**Solving for the pressure at which LaS (rock salt) reaches a target entropy at 298 K**

The target is an entropy at 298 K of 32.22 J/(K·mol of atoms) for LaS (rock salt), within 0.10 J/(K·mol of atoms). The setting to vary is the pressure. Each run uses PBEsol in Quantum ESPRESSO. The available settings are 0, 2, 4 and 6 GPa. No others can be used.

The search begins at 0 GPa. This gives 33.35 J/(K·mol of atoms). An extreme setting was tried first. The value there is too high. Only one direction is left open. Setting 2 GPa is run next. It yields 32.57 J/(K·mol of atoms). The step helped, but not enough. We continue to 4 GPa. This gives 31.89 J/(K·mol of atoms). The search ends without a match. Neighbouring settings 2 GPa and 4 GPa bracket the target 32.22 J/(K·mol of atoms). Both results lie outside the tolerance. Setting 4 GPa comes closest, with 31.89 J/(K·mol of atoms). Interpolating between the two gives about 3.0 GPa.

Below is the complete list of runs, in the order in which they were done.

```
pressure (GPa)  entropy at 298 K (J/(K·mol of atoms))
0                                               33.35
2                                               32.57
4                                               31.89
```